The aim is to find, among 14 crystals of space group I-4m2 that contain antimony, one with a mean nearest-neighbour distance of 2.671 Å, within 0.030 Å. Candidates are calculated one after the other with MACE-MPA-0 in MACE 0.3.16.

For each candidate, the mean atomic mass is known in advance. The table lists it.

<table>
<tr><th>candidate</th><th>mean atomic mass (u)</th></tr>
<tr><td>GaGeSbSe4</td><td>82.86</td></tr>
<tr><td>FeSbO4</td><td>40.27</td></tr>
<tr><td>PbSb</td><td>164.48</td></tr>
<tr><td>PbSb2Te4</td><td>137.30</td></tr>
<tr><td>Ag3Pd3Sb2</td><td>110.80</td></tr>
<tr><td>InSb</td><td>118.29</td></tr>
<tr><td>Pd3Pt3Sb2</td><td>143.50</td></tr>
<tr><td>In3SbN2</td><td>82.37</td></tr>
<tr><td>Ni3Pd3Sb2</td><td>92.36</td></tr>
<tr><td>Ga5Sb4As</td><td>91.06</td></tr>
<tr><td>MnNiSb</td><td>78.46</td></tr>
<tr><td>In3SbAs2</td><td>102.68</td></tr>
<tr><td>In3SbP2</td><td>88.03</td></tr>
<tr><td>GeSb2Te2Se2</td><td>104.18</td></tr>
</table>

The choice of the next candidate follows a trend from earlier results for crystals of space group I-4m2 that contain antimony: where the mean atomic mass is higher, the mean nearest-neighbour distance is mostly larger as well.

The calculation for FeSbO4 comes first and yields 2.002 Å. The result falls short of the target. Next comes Ag3Pd3Sb2, whose mean atomic mass is higher at 110.80 u. Result: 2.871 Å. A straight line through the two latest results gives a mean atomic mass of about 94.57 u. Ni3Pd3Sb2 comes nearest with 92.36 u, and its result is 2.683 Å. This crystal is the one sought, and the search stops after three runs.